For 11 crystals of space group P2_1/m that contain silicon, a density of 7.300 g/cm³ is sought, within 0.300 g/cm³. One candidate at a time is calculated, using SevenNet-0 in SevenNet.

The mean atomic mass of each candidate is available beforehand. It is shown here.

| candidate | mean atomic mass (u) |
|---|---|
| Li2SiSnCO7 | 23.72 |
| Y2Si2O7 | 31.45 |
| TiMoSi2 | 50.00 |
| NiPdSi2 | 55.32 |
| Pt2SiGe | 122.72 |
| CoNi2PtSi4 | 60.47 |
| Pd2SiGe | 78.39 |
| HfTiSi2 | 70.63 |
| Ni2SiGe | 54.53 |
| PdPtSiGe | 100.55 |
| Ge2SiN4 | 32.77 |

For crystals of space group P2_1/m that contain silicon, earlier results indicate that mean atomic mass and density mostly rise together. The candidates are chosen with this in mind.

The first choice is Pd2SiGe, with a result of 8.262 g/cm³.

This is too high. So a crystal with a lower mean atomic mass is taken next: HfTiSi2, with 70.63 u. It gives 7.257 g/cm³.

This is the crystal that was looked for, and the search ends.